# Search over strain along [001] under uniaxial stress for a wanted volume per atom in Ca2Mg4Bi3As (Cm)

Search over strain along [001] under uniaxial stress for Ca2Mg4Bi3As (Cm), target volume per atom 29.057 Å³ within 0.030 Å³, using PBE in VASP. Settings other than -2.4, -1.2, 0, +1.2 and +2.4 % cannot be run.

The first setting, 0 %, gives 28.874 Å³. So far the value is too low. It is known that stretching a crystal usually gives it more volume, so the next run uses +1.2 % and gives 29.042 Å³. The target of 29.057 Å³ is met within tolerance, so the search stops here.